Here we search 13 crystals that contain lead for one whose effective electron mass comes to 0.250 mₑ within 0.010 mₑ. Calculations with PBEsol in VASP are run for one candidate at a time. For each candidate, the band gap is known from previous calculations. These values are collected here.

```
candidate    structure  band gap (eV)
ZnPbS2           P-4m2          0.576
ZrSnPb2O6           Pm          2.456
Cd2PbS3          I-4m2          1.217
Ga2PbTe4          Cccm          0.538
CsRbPb2Cl6      P4/mmm          1.834
Cs4Sn3PbF12      Im-3m          1.544
CdPbSe2             Cm          0.442
ZnPbS2            Pmmn          0.306
CaZr3Pb2O9        P4mm          2.543
TiPbBi2O6           R3          2.020
CdHgPbTe2Se         Cm          0.589
Cd2PbTe3          Imm2          1.122
ZnPb4TeSe4        P3m1          0.887
```

Earlier results for crystals that contain lead show that those with a larger band gap mostly have a larger effective electron mass. We used this to guide our choice of candidates. We start with Cs4Sn3PbF12. Its effective electron mass is 0.347 mₑ. Since we are above the target, we look for a smaller band gap. For Cd2PbTe3 it is 1.122 eV, and the result is 0.251 mₑ. So this is the crystal that was sought, and the search ends at this point.